Target: a volume per atom of 27.6 Å³ for HgCdSe2 (R3m), within 0.1 Å³. Variable: biaxial strain in the (0001) plane. Method: PET-OMAD-S in UPET 0.3.1. The available settings are limited to -3, -2, -1 and 0 %.

Starting at 0 %, the calculation gives 28.5 Å³. Current result: too high. Because stretching a crystal usually gives it more volume, the search moves to -1 %. Result: 28.2 Å³. From a straight line through the two latest results, the target is expected near -3.0 %. At -3 %, the nearest setting available, the result is 27.6 Å³. This meets the target of 27.6 Å³ within tolerance, so no further runs are needed.